At which pressure does the band gap of KBr (rock salt) reach 5.31 eV, within 0.03 eV? To answer this, we ran r2SCAN calculations in VASP 6.6.1. The available runs cover 0, 1, 2 and 3 GPa, and nothing in between or beyond.

The first run, at 3 GPa, gives 5.49 eV.

An extreme setting was tried first. The value there is too high. Only one direction is left open. Setting 1 GPa is run next. It yields 5.23 eV.

A straight line through the last two runs reaches the target at about 1.6 GPa. The nearest available setting is 2 GPa, which gives 5.37 eV.

Neither 1 GPa nor 2 GPa gives a result within the tolerance, although the target of 5.31 eV lies between them and no setting sits in between. The best available is 2 GPa, which gives 5.37 eV. Drawing a straight line between the two results, the target would be reached at roughly 1.6 GPa.